## On the dependence of the band gap of WMoS4 (P-6m2) on biaxial strain in the (0001) plane

At which biaxial strain in the (0001) plane does the band gap of WMoS4 (P-6m2) reach 0.752 eV, within 0.010 eV? Calculations with PBE+D3(BJ) in GPAW 26.7.0 are used to answer this. Calculations are available at -1, 0, +1 and +2 % and at no other settings.

The first run, at 0 %, gives 0.792 eV. With only one value, and that one above the target, the direction of the next step is not yet known. A run at −1 % is therefore added, giving 0.815 eV. The linear estimate from the last two runs is about +1.7 %, and the nearest available setting, +2 %, yields 0.572 eV. Since the results at 0 % and +2 % bracket the target, +1 %, which lies between them, is tried next, giving 0.756 eV. Since this falls within the tolerance, the search is complete.